We want the volume per atom of Sc2GeTe2Se2 (I-4m2) at 24.8 Å³, within 0.1 Å³. Calculations with r2SCAN in GPAW 26.7.0 tell us which biaxial strain in the (001) plane achieves this. Runs are available at -3.6, -2.4, -1.2 and 0 % and at no other setting, so the answer must be one of these.

Our first setting is 0 %. It gives 26.0 Å³. So far the result is too high. We know that stretching a crystal usually gives it more volume. This points us to −2.4 %, and the run there gives 25.0 Å³. The direction is right and the step too short, so we continue to −3.6 % and obtain 24.5 Å³. No available setting meets the tolerance. The target of 24.8 Å³ falls between −3.6 % and −2.4 %, of which −2.4 % comes closer with 25.0 Å³. Interpolating linearly between them, we expect the target at roughly −2.9 %.